The mean nearest-neighbour distance of GaIn3As2P2 (Cm) should reach 2.505 Å within 0.002 Å. The biaxial strain in the (001) plane is varied to find the point. Method: PBEsol, program: VASP 6.6.1. Calculations can be done for 0, +1.5, +3 and +4.5 % and for no other settings.

The search starts at 0 %, which gives 2.478 Å.
Current value: too low. Since stretching a crystal usually moves its atoms apart, the search moves toward +3 %. The run at +3 % gives 2.504 Å.
The value is within the tolerance. The target was 2.505 Å. Runs made: two runs.